# Looking among crystals of three elements for a given elastic constant C11

Aim: find which of 10 crystals of three elements reaches an elastic constant C11 of 223 GPa, give or take 4 GPa. Method PET-MAD-S 1.6, program UPET, one crystal at a time. For each candidate the volume per atom is already known from earlier calculations, as follows.

```
candidate         volume per atom (Å³)
NbCu2Pt (P4/mmm)                14.377
Ag4PbP10 (R3m)                  21.403
ZrGa2Cu (P4/nmm)                16.663
Cs2IF (P4/mbm)                  40.871
LiIn2Cu3 (P-3m1)                17.962
Al7As6P (R3m)                   22.565
Ga4Sb3N (P-43m)                 23.514
Si6SnC (R3m)                    18.717
SiPbP2 (I-42d)                  22.894
Ga6BSb7 (R3m)                   27.286
```

I go by a trend from earlier results for crystals of three elements: the ones with a larger volume per atom mostly have a lower elastic constant C11. First candidate: ZrGa2Cu. Its elastic constant C11 comes out as 157 GPa. The result is too low. Next is NbCu2Pt, with a volume per atom of 14.377 Å³, which is smaller. It gives 224 GPa. This crystal meets the target of 223 GPa, and the search is over.